Which of 13 crystals that contain vanadium has an elastic constant C12 of 59.15 GPa, within 5.00 GPa, is determined by calculating the elastic constant C12 of one candidate at a time with MACE-MPA-0 in MACE.

Earlier calculations give the following values of volume per atom for the candidates.

```
candidate,structure,volume per atom (Å³)
Zr3HfV2N6,P-3m1,11.3
V2CrFe,Heusler,12.1
VCoNiSi6,I4mm,13.9
VSi4C5,R3m,10.8
Cs4VBiCl12,R-3m,36.1
V4InAuSe8,F-43m,22.6
NbVBC,R3m,10.6
Ti3V2CN4,R-3m,9.4
ZrHfVN3,I4mm,11.1
V4GeSnC4,P3m1,13.4
Ta2VN3,P3,10.7
V6PdPt,Pm-3,13.8
VGa2,P6_222,15.0
```

For crystals that contain vanadium, earlier results indicate that the elastic constant C12 is mostly lower where the volume per atom is larger. This trend is used to select the next candidate.

For the first candidate, Ta2VN3, the elastic constant C12 comes out as 245.19 GPa. The result is too high. The next candidate therefore has a larger volume per atom: V4InAuSe8, at 22.6 Å³, which gives 60.03 GPa. The value is within the tolerance of the target, so this is the crystal that was looked for, and two runs were needed.